## Finding the biaxial strain in the (001) plane that gives B2SbAs (P-4m2) a chosen minimum direct gap

We asked at which biaxial strain in the (001) plane the minimum direct gap of B2SbAs (P-4m2) reaches 1.048 eV, to within 0.005 eV, and answered this with r2SCAN calculations in GPAW. Before these calculations, the structures were relaxed with a different method, PBEsol. Only the settings -2.25, -1.5, -0.75 and 0 % are accessible in these calculations.

The search begins at 0 %, with a result of 1.015 eV.

Because the first run was made at an extreme setting and its value came out too low, the search can move in one direction only. With -0.75 %, the result is 1.048 eV.

This is within the tolerance of the target, and the search ends here.